To identify which of 13 crystals that contain magnesium reaches a minimum direct gap of 5.047 eV, within 0.200 eV, the candidates are calculated in turn with HSE06 in the unnamed code. The geometries were taken from an earlier relaxation with PBE.

Known values of the mean atomic mass are given for all candidates in the following table.

| candidate | structure | mean atomic mass (u) |
|---|---|---|
| Mg3SeS2 | P3m1 | 36 |
| MgCd3O4 | Cm | 53 |
| Mg2ZnCdO4 | Amm2 | 36 |
| MgSeO4 | Cmcm | 28 |
| Mg4SiSn3N8 | P3m1 | 37 |
| MgZnSn2O6 | R3 | 42 |
| Mg4Bi2O9 | P-3c1 | 44 |
| Mg3CdGe4O8 | Pm | 38 |
| Mg3Sb2 | Pn-3m | 63 |
| BaMgSeO | Pm | 64 |
| Mg3ZnO4 | P2/m | 25 |
| MgSiN2 | I-42d | 20 |
| MgZn3Cd2O6 | C2 | 45 |

For crystals that contain magnesium, a higher mean atomic mass has mostly been found together with a smaller minimum direct gap. The next candidate is chosen on this basis. The first candidate is MgZn3Cd2O6, for which a minimum direct gap of 2.049 eV is obtained. Too low a value is obtained, so the search moves to a lower mean atomic mass. For MgSiN2, with 20 u, the result is 4.937 eV. This crystal is therefore the one sought, and the search is ended.